Search among crystals of space group P4/mmm that contain copper for a target degree of spin polarisation near the Fermi level

The aim was to find which of 8 crystals of space group P4/mmm that contain copper had a degree of spin polarisation near the Fermi level of 58 %, within 2 %. The degree of spin polarisation near the Fermi level was calculated for one candidate at a time with PBE in SIESTA.

Known values of mean atomic mass for the candidates are listed below.

\begin{tabular}{lr}
\hline
candidate & mean atomic mass (u) \\
\hline
Ti2CoCu & 54.55 \\
Fe6NiCu & 57.16 \\
Co2Cu & 60.47 \\
FeCu3 & 61.62 \\
MnAl2Cu & 43.11 \\
Mn2ZnCu & 59.70 \\
AlCoCu2 & 53.25 \\
CoCu2Ag & 73.47 \\
\hline
\end{tabular}

Candidates were chosen using a trend seen in earlier results for crystals of space group P4/mmm that contain copper, where a higher mean atomic mass mostly came with a higher degree of spin polarisation near the Fermi level. The search began with Co2Cu, whose degree of spin polarisation near the Fermi level came out as 81 %. The result was above the target, and the next candidate was chosen with a lower mean atomic mass. This was AlCoCu2 (53.25 u), which gave 59 %. AlCoCu2 met the target with 59 %, after two runs.